We sought the strain along [010] under uniaxial stress at which the minimum direct gap of HfTiO4 (Cm) reaches 3.115 eV, within 0.005 eV. The minimum direct gap was calculated with PBE in the unnamed code. Only -2, -1, 0, +1 and +2 % are available as settings for the runs.

The first run, at 0 %, gives 3.187 eV. The value exceeds the target. A second run at −1 % gives 3.203 eV. The value moved away from the target. The next run, at +1 % on the other side, gives 3.153 eV. A straight line through the last two runs points to about +2.5 %. The run at +2 %, the nearest setting, gives 3.118 eV. The target was 3.115 eV, and this result is within the tolerance. The search ended after four runs.